This report covers a search among 10 crystals that contain barium for a formation energy of -1.1167 eV/atom within 0.1000 eV/atom. Each candidate is calculated separately with r2SCAN in the unnamed plane-wave code. Values of mean atomic mass, available for all candidates, are given in the following table.

| candidate | structure | mean atomic mass (u) |
|---|---|---|
| Ba4ZrHf2PbO12 | I4/mmm | 69.84 |
| BaPdSe3 | P6_3/mmc | 96.13 |
| Ba4Zr3HfO12 | P4/mmm | 59.67 |
| Ba3In2O6 | I4/mmm | 67.06 |
| BaMoO4 | I4_1/a | 49.55 |
| Ba2YNbO6 | Fm-3m | 55.25 |
| Ba2Al3GaO8 | P3 | 39.52 |
| Ba2TaBiO6 | P4/mmm | 76.06 |
| RbKBa3Sr3 | Pm | 99.93 |
| BaSr2Ti3O9 | P-3m1 | 40.01 |

Among crystals that contain barium, a higher mean atomic mass has mostly gone with a higher formation energy in earlier results, and the search uses this to choose the next candidate. Ba4ZrHf2PbO12 is calculated first and gives -3.2080 eV/atom. Since the result is below target, RbKBa3Sr3 is chosen for its higher mean atomic mass of 99.93 u. It gives 0.1225 eV/atom. Too high. Moving to a lower mean atomic mass, Ba2TaBiO6 (76.06 u) is calculated and yields -2.5986 eV/atom. By a linear estimate the target corresponds to a mean atomic mass of about 89.06 u. The nearest remaining candidate, BaPdSe3 (96.13 u), gives -1.0561 eV/atom. This is the crystal that was looked for, and the search ends.